How the mean nearest-neighbour distance of RbKAu2 (Heusler) depends on biaxial strain in the (001) plane: status of the search

The question for RbKAu2 (Heusler) is at which biaxial strain in the (001) plane its mean nearest-neighbour distance reaches 3.518 Å, within 0.002 Å. I am answering it with MACE-MPA-0 calculations in MACE. For this question I am limited to the settings -2.4, -1.6, -0.8 and 0 %, and I cannot place runs between them.

At −1.6 % I get 3.529 Å.

The value so far was too high. Since stretching a crystal usually moves its atoms apart, I moved to −2.4 %, on the side this points to, and obtained 3.517 Å. That is close enough to the target of 3.518 Å, and the search ends here.